## Tuning the surface energy of TiAl4W (Amm2) by thickness of a film with (010) faces

Using SIESTA with PBE, we searched for the thickness of a film with (010) faces that brought the surface energy of TiAl4W (Amm2) to 1.796 J/m², within a tolerance of 0.004 J/m². Only the settings 3.9, 5.8, 7.7 and 9.6 Å were available for the calculations.

The search began at 3.9 Å, which gave 1.884 J/m². With the first result too high at an end of the available range, all remaining candidates lay on a single side. 7.7 Å was tried next and gave 1.812 J/m².

The last step went in the right direction but not far enough, so the next run was made further on, at 9.6 Å. It gave 1.797 J/m². This met the target of 1.796 J/m² within the tolerance, completing the search after three runs.